Which of 10 crystals of the CsCl type has an elastic constant C11 of 131 GPa, to within 9 GPa? We calculate the elastic constant C11 with SevenNet-0 in SevenNet 0.13.0, one candidate at a time. Earlier calculations give the following values of mean nearest-neighbour distance for the candidates.

| candidate | mean nearest-neighbour distance (Å) |
|---|---|
| NiGe | 2.55 |
| FePd | 2.64 |
| AlFe | 2.49 |
| LiAg | 2.76 |
| AlCo | 2.47 |
| CaPd | 3.06 |
| AlRh | 2.60 |
| FeRh | 2.61 |
| AlIr | 2.61 |
| LiMg | 2.97 |

The choice is guided by what earlier results show for crystals of the CsCl type, namely that a larger mean nearest-neighbour distance mostly comes with a lower elastic constant C11.

We calculate AlFe first and obtain 255 GPa. Too high. The next candidate, LiAg, has a larger mean nearest-neighbour distance (2.76 Å) and gives 42 GPa. The linear estimate from the last two results places the target near a mean nearest-neighbour distance of 2.65 Å. The closest remaining candidate is FePd, at 2.64 Å, which yields 127 GPa. This result is within the tolerance of the target value, so the search stops, having needed three runs.